The question here is what pressure brings the band gap of H3C8N2O2 (P2_1) to 2.48 eV, within 0.02 eV. Runs with PBE0 in VASP are used to find it. Structural relaxation was done beforehand with r2SCAN+D3(BJ), and the values here were calculated on those structures. Within this data set, results can only be looked up at 0, 1.5, 3, 4.5 and 6 GPa.

The first run, at 0 GPa, gives 2.70 eV. The first run used a setting at one end of the available range, and its value came out too high. Only settings on one side of it remain, so the next run uses 1.5 GPa. It gives 2.54 eV. The result came closer to the target but did not reach it, so the search continues to 3 GPa. There the result is 2.45 eV. The search ends without a match. Of the available settings, 1.5 GPa and 3 GPa are neighbours, and their results fall on either side of 2.48 eV. Neither lies within the tolerance. The nearer one is 3 GPa, at 2.45 eV. Interpolating linearly between them gives about 2.5 GPa for the target.

The runs described above are summarised in the table below, in the order in which they were performed.

```
pressure (GPa)  band gap (eV)
0                        2.70
1.5                      2.54
3                        2.45
```